We looked for the pressure at which ReMoS4 (P-6m2) has a lattice parameter a of 3.1180 Å, to within 0.0010 Å, using PBE+D3(BJ) in GPAW 26.7.0. Calculations could be set up at 0, 0.5, 1, 1.5 and 2 GPa and at no other settings.

The first run, at 0 GPa, gave 3.1389 Å. Because pressure usually shortens the lattice parameters and the last result was too high, the next setting followed directly: 0.5 GPa. Its run gave 3.1307 Å. Following a straight line through the last two points, the target should be reached near 1.27 GPa. We used 1.5 GPa, the nearest available setting, and obtained 3.1181 Å. That result met the target of 3.1180 Å, and no further runs were made.